A density of 17.90 g/cm³, to within 0.20 g/cm³, is sought among 11 crystals that contain thallium. Each candidate in turn is calculated with vdW-DF-cx in SIESTA.

Each candidate is listed below together with its mean atomic mass, which is already known.

| candidate | mean atomic mass (u) |
|---|---|
| TlMo6S8 (R-3) | 69.1 |
| TlPt5Pb (P4/mmm) | 198.1 |
| TlF (CsCl type) | 111.7 |
| TlBiSe2 (R-3m) | 142.8 |
| Mn3TlAuO8 (Cm) | 53.4 |
| TlNiSb2 (P-4m2) | 126.6 |
| In2Tl (P6/mmm) | 144.7 |
| TlCu2Se2 (I4/mmm) | 97.9 |
| Ca3TlN (Pm-3m) | 67.7 |
| LaMgTlMoO6 (F-43m) | 56.0 |
| AlTlSb2 (P-4m2) | 118.7 |

The choice is guided by earlier results for crystals that contain thallium: within that group, those with a higher mean atomic mass mostly show a higher density. The search starts with TlF, which gives 10.00 g/cm³. This is too low, so the next candidate has a higher mean atomic mass: TlPt5Pb, with 198.1 u. It gives 17.77 g/cm³. This crystal matches the target within the tolerance and is the one sought.